The task was to identify which of 13 crystals that contain oxygen has a minimum direct gap of 4.28 eV within 0.10 eV. The minimum direct gap was computed successively for individual candidates with r2SCAN in the unnamed code.

The formation energy of each candidate, known from earlier calculations, is listed in the following table.

```
candidate,structure,formation energy (eV/atom)
MgO,wurtzite,-2.86
SrZrO3,cubic perovskite,-3.55
Mg3ZnSi2O8,R-3m,-2.81
LiPbBO4,I-4,-1.80
Ba2TaInO6,Fm-3m,-2.98
NbAsO4,Cmmm,-1.95
Ba2ZrTiO6,Fm-3m,-3.51
TiO2,P6_422,-3.19
CuScO2,R-3m,-2.60
Mg2Cd3Sn3O8,C2,-1.53
MgZrAl2O6,R32,-3.24
Ba2YTaO6,C2/m,-3.48
GaIn2BiO6,R3,-1.67
```

Among crystals that contain oxygen, a higher formation energy has mostly been found together with a smaller minimum direct gap in earlier results, and the selection of candidates was guided accordingly. The calculation for TiO2, taken first, gives 3.99 eV. As the result falls short of the target, we turned to a crystal with a lower formation energy, namely Ba2YTaO6 (-3.48 eV/atom), which yields 4.10 eV. Since the result is too low, SrZrO3, whose formation energy is lower at -3.55 eV/atom, was calculated next, giving 4.22 eV. As this value matches the target within the tolerance, the search ends with this crystal, after three runs in total.